My goal was a minimum direct gap of 3.970 eV for BN (P6_3/mmc), within 0.020 eV, by adjusting the biaxial strain in the (0001) plane. I did the calculations in VASP at the PBE+rVV10L level. Runs are possible only at -4.5, -3, -1.5 and 0 %.

At 0 %, the first result was 3.734 eV.

The value from my first run was too low, and that run had used the last setting available in that direction. That left one side only, so I tried -3 % and got 3.968 eV.

Close enough to the target, so I stopped here.